**Finding the share of Te replaced by Se that gives HgTe (zinc blende) a target lattice parameter a**

Calculations with PBEsol in VASP are used to find at which share of Te replaced by Se the lattice parameter a of HgTe (zinc blende) comes to 6.42 Å, within 0.02 Å. Only the settings 0, 25, 50, 75 and 100 % can be used.

At 0 %, the first run gives 6.52 Å. The first run was at an end of the available range, and the result came out too high. This leaves settings on one side only. The next choice is 50 %, which gives 6.33 Å. Drawing a straight line through the last two results gives about 26 %. At 25 %, the nearest setting, the result is 6.43 Å. This is within the tolerance, so the search ends.